At which biaxial strain in the (001) plane does the band gap of Zr2HfTiO8 (Pm) reach 3.74 eV, within 0.03 eV? You answer this with r2SCAN calculations in VASP 6.6.1. Before these calculations, another method, PBEsol, relaxed the structures. For this task, you pick your runs from -3, -1.5, 0, +1.5 and +3 % and from nothing else.

Run one uses 0 % and returns 3.84 eV. That is too high, and one run does not show which way to go, so the second run uses -1.5 %. It gives 3.94 eV. The last two runs, joined by a straight line, suggest about +1.5 %. The closest available choice is +1.5 %, and it yields 3.75 eV. The value is within the tolerance, and the search ends after three runs.